The question was which of 12 crystals that contain lead would give a band gap of 1.791 eV, with a tolerance of 0.100 eV. Candidates were calculated one after the other with LAK in VASP 6.6.1. The calculations started from crystal structures that had been relaxed with PBE.

The table below gives the mean atomic mass of every candidate, which was known beforehand.

| candidate | mean atomic mass (u) |
|---|---|
| CdPb3Se4 (R-3m) | 131 |
| MgPb2TeO6 (P4/mmm) | 66 |
| Ca2PbF6 (P-3m1) | 45 |
| Li4CdPdPb2 (R3m) | 83 |
| MgMoPb2O6 (C2/m) | 63 |
| BaNi2SiPb (I4mm) | 98 |
| Ag2GePbS4 (C2/m) | 78 |
| Ti3SnPb2O9 (P4/mmm) | 55 |
| ZrSnPb2O6 (R3m) | 72 |
| SrCaSnPbO6 (Cm) | 55 |
| BaTi2PbO6 (Pmm2) | 54 |
| Sn3PbO8 (Cmmm) | 58 |

We used a trend seen in earlier results for crystals that contain lead: a higher mean atomic mass mostly went with a smaller band gap.

First, MgPb2TeO6 was calculated, giving a band gap of 0.520 eV. The result was below the target, and we moved to a lower mean atomic mass with Ca2PbF6 (45 u), which gave 5.175 eV. Drawing a straight line through the last two results gave a mean atomic mass of about 60 u for the target. We chose Sn3PbO8, whose mean atomic mass of 58 u was nearest among those left, and obtained 0.725 eV. Because the last result was too low, BaTi2PbO6, with a lower mean atomic mass of 54 u, was calculated next and gave 2.696 eV. Because the last result was too high, Ti3SnPb2O9, with a higher mean atomic mass of 55 u, was calculated next and gave 1.789 eV. That result matched 1.791 eV within the tolerance, so the search stopped after five runs.